We look for a crystal among 13 crystals of four elements whose band gap is 3.3 eV, to within 0.1 eV. Each candidate is calculated in turn, using PBE in SIESTA 5.4.2. The formation energy of each candidate is known from earlier calculations. The values are listed below.

| candidate | formation energy (eV/atom) |
|---|---|
| Sr2HfRuO6 (P4/mcc) | -2.7503 |
| YSc2In2N5 (Imm2) | -1.1534 |
| Ni3Pd3Si2Ge (P-6) | -0.5590 |
| Fe3Ni5PdPt3 (Pm) | -0.1492 |
| BaHf2SnO6 (P4/mmm) | -2.9748 |
| RbLiTa2O6 (R3m) | -2.6671 |
| Ta2NbCN2 (Imm2) | -1.0419 |
| LaSc2BO6 (R32) | -3.0328 |
| Mg2Zn2Te3Se (Fmm2) | -0.6854 |
| CsLiTa2O6 (Amm2) | -2.5997 |
| ZnInNiSn (P3m1) | -0.0464 |
| Al2Ga3InN6 (Cm) | -0.7691 |
| Ta3NbV2N6 (P-6) | -1.2883 |

For crystals of four elements, earlier results link the formation energy and the band gap. Where the formation energy is higher, the band gap is mostly smaller. This guides the selection.

First, BaHf2SnO6 is calculated. The result is 3.1 eV. The result falls short of the target. So we choose LaSc2BO6, whose formation energy is lower at -3.0328 eV/atom. Its result is 3.3 eV. This is the crystal that was looked for. No further candidates need to be checked.